Finding a wanted effective hole mass among crystals of space group Amm2

Target: an effective hole mass of 0.50 mₑ, within 0.03 mₑ. Candidates: 10 crystals of space group Amm2. Each is calculated with rSCAN in VASP 6.6.1, one at a time. The table below lists the band gap of each candidate from earlier calculations.

| candidate | band gap (eV) |
|---|---|
| Mg2Cd2SeS3 | 2.1 |
| TaPb2BiO6 | 1.9 |
| Ga4As3P | 1.2 |
| BaHf2PbO6 | 4.2 |
| Al3InO4 | 2.4 |
| Zr2SnPb3O9 | 3.2 |
| NaLaTi2S6 | 0.3 |
| Mg2ZnCdSeS3 | 2.1 |
| Al4As3P | 1.6 |
| Hf2SnPb3O9 | 3.2 |

Earlier results for crystals of space group Amm2 show that those with a larger band gap mostly have a larger effective hole mass. This guides the choice.

A first calculation on Hf2SnPb3O9 gives 0.76 mₑ. The result exceeds the target. We move to Al3InO4, with a smaller band gap of 2.4 eV, and get 0.98 mₑ. Al3InO4 did not follow the expected trend. Its result moved away from the target, so the band gap does not explain everything. The search continues. To bring the value down, a crystal with a smaller band gap is chosen. This is Ga4As3P (1.2 eV), which gives 0.14 mₑ. The linear estimate for the band gap is about 1.7 eV. Al4As3P comes closest among the remaining candidates, at 1.6 eV. Result: 0.28 mₑ. To bring the value up, a crystal with a larger band gap is chosen. This is Mg2Cd2SeS3 (2.1 eV), which gives 0.52 mₑ. This meets the target of 0.50 mₑ. The search ends here.